We search 10 films that contain indium for a band gap of 0.972 eV, allowing a deviation of 0.060 eV. The calculations, one candidate at a time, use r2SCAN in the unnamed code.

The following table shows the mean nearest-neighbour distance for each candidate, as obtained in earlier calculations.

```json
[
  {"candidate": "Al2Ga3InSb6(010)", "crystal structure": "Cm", "film": "19.7 Å", "mean nearest-neighbour distance (Å)": 2.667},
  {"candidate": "Al2In2P3N(11-20)", "crystal structure": "P3m1", "film": "3.8 Å", "mean nearest-neighbour distance (Å)": 2.202},
  {"candidate": "Al2Ga2InSb5(11-20)", "crystal structure": "R3m", "film": "8.8 Å", "mean nearest-neighbour distance (Å)": 2.668},
  {"candidate": "Y2ScInN4(100)", "crystal structure": "I-4m2", "film": "9.6 Å", "mean nearest-neighbour distance (Å)": 2.265},
  {"candidate": "InSnBi(100)", "crystal structure": "I4mm", "film": "3.6 Å", "mean nearest-neighbour distance (Å)": 3.091},
  {"candidate": "Al3GaIn2As6(100)", "crystal structure": "C2/m", "film": "20.4 Å", "mean nearest-neighbour distance (Å)": 2.616},
  {"candidate": "In8Cu3Ag3Pd4(100)", "crystal structure": "–", "film": "10 Å, Pd at the surface", "mean nearest-neighbour distance (Å)": 2.598},
  {"candidate": "InP(110)", "crystal structure": "zinc blende", "film": "16.9 Å", "mean nearest-neighbour distance (Å)": 2.540},
  {"candidate": "In2TeSe(110)", "crystal structure": "P4/mmm", "film": "15.3 Å", "mean nearest-neighbour distance (Å)": 2.935},
  {"candidate": "Al2GaInSbAs3(010)", "crystal structure": "Cm", "film": "8.3 Å", "mean nearest-neighbour distance (Å)": 2.487}
]
```

We can guide the search with a trend seen in earlier results for films that contain indium: where the mean nearest-neighbour distance is larger, the band gap is mostly smaller.

1. We start with InSnBi(100), whose band gap comes out as 0.000 eV.
2. That falls short of the target, so we move to Al2Ga2InSb5(11-20), which has a smaller mean nearest-neighbour distance of 2.668 Å. The calculation gives 0.978 eV.

This matches the target of 0.972 eV, so the search stops after two runs.